Choice of biaxial strain in the (10-10) plane for a target band gap in AlAgS2 (P3m1)

Task: find the biaxial strain in the (10-10) plane that brings the band gap of AlAgS2 (P3m1) to 2.90 eV (tolerance 0.01 eV). Method: B1WC, program: VASP. The crystal structures had been relaxed with HSE06 beforehand. The set of settings for which results can be obtained is limited to -1, -0.5, 0, +0.5 and +1 %.

Starting at 0 % gives 2.80 eV. The value lies below the target. With only one run, the direction is unknown, so +0.5 % is tried next. It yields 2.74 eV. A line through the last two points meets the target at about -0.83 %. The run at -1 %, the nearest setting, yields 2.91 eV. With 2.91 eV at -1 %, the condition is fulfilled after three runs.